**Screening crystals of space group P3m1 by transverse speed of sound**

Among 12 crystals of space group P3m1, we look for a crystal whose transverse speed of sound equals 2.8 km/s within 0.1 km/s. Each candidate is calculated in turn with PBEsol in the unnamed plane-wave code. The following table gives the mean nearest-neighbour distance of each candidate as obtained in earlier calculations.

| candidate | mean nearest-neighbour distance (Å) |
|---|---|
| TiCuAg2 | 2.71 |
| HfAl2W3C2 | 2.29 |
| AlGaInSb3 | 2.68 |
| GaInN2 | 1.99 |
| Al2GaB3Sb6 | 2.39 |
| NbW2CN2 | 2.17 |
| Zn2Cd2SeS3 | 2.40 |
| Si7Sn5 | 2.51 |
| ZrNb2VN4 | 2.15 |
| ZrNb2WN4 | 2.17 |
| Si11Sn | 2.36 |
| Al2CuRh | 2.50 |

Among crystals of space group P3m1, a larger mean nearest-neighbour distance mostly goes with a lower transverse speed of sound in earlier results. We use this trend to choose the next candidate. We start with ZrNb2VN4, whose transverse speed of sound comes out at 4.8 km/s. This is too high, so we turn to a crystal with a larger mean nearest-neighbour distance: AlGaInSb3, with 2.68 Å, gives 2.2 km/s. The last two results place the target at a mean nearest-neighbour distance of about 2.56 Å on a straight line. Nearest among the remaining crystals is Si7Sn5 (2.51 Å), which gave 2.8 km/s. This crystal meets the requirement, and no further candidates need checking.